Of 10 crystals that contain zirconium, I want the one whose maximum zone-centre phonon frequency without LO shift is 619 cm⁻¹, within 6 cm⁻¹. Calculations with PBE+U in the unnamed code are done for one candidate at a time. The following table gives the known mean atomic mass for every candidate.

```
candidate	mean atomic mass (u)
Sr2ZrNbO6 (P4/mmm)	45.54
Zr2HfSiO8 (Cmm2)	43.08
ZrGeO4 (Cmmm)	37.98
ZrTi2Pb3O9 (P4/mmm)	63.50
LiLaZrTiO6 (P2/m)	38.09
ZrHfO4 (P-4m2)	55.62
Li2ZrWO6 (P4/m)	38.49
KLaZrTiO6 (P2/m)	41.31
La2ZrPbO6 (R-3)	67.22
Zr2TiSiO8 (Cmm2)	32.20
```

Earlier results for crystals that contain zirconium show that those with a higher mean atomic mass mostly have a lower maximum zone-centre phonon frequency without LO shift. This guides the choice of the next candidate.

ZrTi2Pb3O9 is calculated first and gives 706 cm⁻¹. Since the value is too high, a higher mean atomic mass is needed. La2ZrPbO6 has 67.22 u and gives 618 cm⁻¹. With this, the crystal that meets the target of 619 cm⁻¹ is found, and the search ends.